**Crystals that contain sulfur: selection of a crystal with a given minimum direct gap**

This search concerns 11 crystals that contain sulfur, of which one with a minimum direct gap within 0.100 eV of 0.606 eV is to be found. Each candidate is evaluated separately in GPAW with RPBE.

For each candidate, the mean nearest-neighbour distance has been obtained in earlier calculations. These values are listed here.

| candidate | structure | mean nearest-neighbour distance (Å) |
|---|---|---|
| ZnBeS2 | P-4m2 | 2.218 |
| HgPbS2 | P-4m2 | 2.722 |
| YTlS2 | R-3m | 2.920 |
| CdZnS2 | P-4m2 | 2.452 |
| PbS | rock salt | 3.036 |
| CdHgS2 | P-4m2 | 2.608 |
| BeS | zinc blende | 2.134 |
| MgHgS2 | P-4m2 | 2.531 |
| ZnS | wurtzite | 2.385 |
| ZnCdSeS | P3m1 | 2.519 |
| Y2SO2 | P-3m1 | 2.411 |

For crystals that contain sulfur, earlier results indicate that the minimum direct gap is mostly smaller where the mean nearest-neighbour distance is larger. The candidates are chosen on this basis.

A first calculation for Y2SO2 gave a minimum direct gap of 3.463 eV.

Since the value was above the target, YTlS2 was tried next, with a larger mean nearest-neighbour distance of 2.920 Å. The result was 2.651 eV.

As the last result is too high, PbS, with a larger mean nearest-neighbour distance (3.036 Å), was calculated next and gave 0.645 eV.

This crystal reproduces 0.606 eV within the tolerance and is therefore the one that was looked for.